Using the unnamed code with PBEsol, we searched for the share of Bi replaced by Sb that brought the volume per atom of InBi (P4/nmm) to 27.552 Å³, within a tolerance of 0.080 Å³. Only the settings 0, 25, 50, 75 and 100 % were available for the calculations.

The search began at 50 %, which gave 28.407 Å³.

As the value lay above the target and its dependence on the setting was not yet known, a second point at 0 % was calculated. It gave 29.229 Å³.

Since the last change led away from the target, we reversed the direction to 75 % and obtained 28.006 Å³.

The last step went in the right direction but not far enough, so the next run was made further on, at 100 %. It gave 27.531 Å³.

The result was accordingly accepted as matching the target of 27.552 Å³, and the search was stopped.

From interpolation between the runs, the exact target of 27.552 Å³ was estimated at about 98.9 %.